Here is how I found the pressure at which NbN (rock salt) has a density of 8.433 g/cm³, to within 0.010 g/cm³. All runs were done with PBE in ABINIT. Bear in mind that the calculations can be set up at 0, 2.5, 5, 7.5 and 10 GPa and at no other settings.

The first run, at 0 GPa, gave 8.209 g/cm³.

Since the value was too low and pressure raises the density, the sensible next step was 5 GPa. It gave 8.339 g/cm³.

A linear estimate from the last two runs gives roughly 8.6 GPa, and since 7.5 GPa is the nearest available setting, I ran that and obtained 8.402 g/cm³.

Going on in the same direction, to 10 GPa, seemed the natural next step, since the last one had not gone far enough. The result there was 8.463 g/cm³.

No setting reached the target in the end. 7.5 GPa and 10 GPa are neighbours among the available settings, and 8.433 g/cm³ lies between their results, yet neither result falls within the tolerance. The closer of the two is 10 GPa, with 8.463 g/cm³, and a straight line between them reaches the target at about 8.8 GPa.